There are 16 crystals that contain mercury to choose from, and the target is a Young's modulus of 128.71 GPa, within 2.00 GPa. Each candidate gets its own PET-MAD-S 1.6 calculation in UPET. Earlier calculations already give the volume per atom of each candidate, as the table shows.

```
candidate       structure  volume per atom (Å³)
Hg2TeS               P3m1                30.688
MgZnCdHgS4             P3                23.369
SrCa3Hg2Sn2         P-4m2                29.020
MgCdHgS3             P3m1                24.743
CdHgSeS              P3m1                27.507
Hg4SeS3              P3m1                27.027
Cd2Hg6Te6SeS          R3m                33.424
AlHgW2O8             C2/c                11.599
ZnHgTeSe             Pmm2                28.843
ZnCdHgS3             P3m1                23.598
LiHg            CsCl type                17.916
Hg4TeS3              P3m1                28.309
HgTe               P3_121                33.289
CuAg3Hg2Sn2Te8         C2                33.109
CdHgS2             Pmn2_1                25.769
Mg2Hg2TeSe3            Cm                29.561
```

For crystals that contain mercury, earlier calculations suggest that the Young's modulus is mostly lower when the volume per atom is larger. The choice of candidates follows that trend.

A calculation for CdHgSeS opens the search and yields 40.14 GPa. To bring the value up, a crystal with a smaller volume per atom is chosen: AlHgW2O8, at 11.599 Å³. It gives 128.17 GPa. That matches the target of 128.71 GPa, so this crystal is the one sought.